### Which of the crystals that contain zinc has the wanted bulk modulus

Using PET-OMat-S+D3(BJ) in UPET, we calculate the bulk modulus of 13 crystals that contain zinc one by one until we find a bulk modulus of 134 GPa within 4 GPa.

The table below lists the mean nearest-neighbour distance for each candidate, taken from earlier calculations.

```
candidate       structure  mean nearest-neighbour distance (Å)
Zn2BeS3               R3m                                 2.21
ZnHg2S3             I-4m2                                 2.45
MgZnCl4              C2/m                                 2.48
ZnAlSbTe              R3m                                 2.63
Zn3TeS2              P3m1                                 2.37
ZnSnN2              F-43m                                 2.05
ZnCdHgTe3            P3m1                                 2.74
ZnCdCl4              P2/m                                 2.51
ZnO           zinc blende                                 1.99
LiZnP        half-Heusler                                 2.44
MgZnBr3Cl             P-1                                 2.58
Zn10Te3SeS6            P1                                 2.39
Zn3CdSeS3             R3m                                 2.38
```

In earlier work on crystals that contain zinc, crystals with a larger mean nearest-neighbour distance mostly had a lower bulk modulus. We rely on this trend, within crystals that contain zinc, to pick the next candidate.

We start with ZnCdHgTe3 and obtain 41 GPa.

With the value too low, the next choice is Zn2BeS3, which has a smaller mean nearest-neighbour distance of 2.21 Å and gives 81 GPa.

The result is below target, so ZnO, with a smaller mean nearest-neighbour distance of 1.99 Å, is next. It gives 135 GPa.

So this is the crystal we were looking for.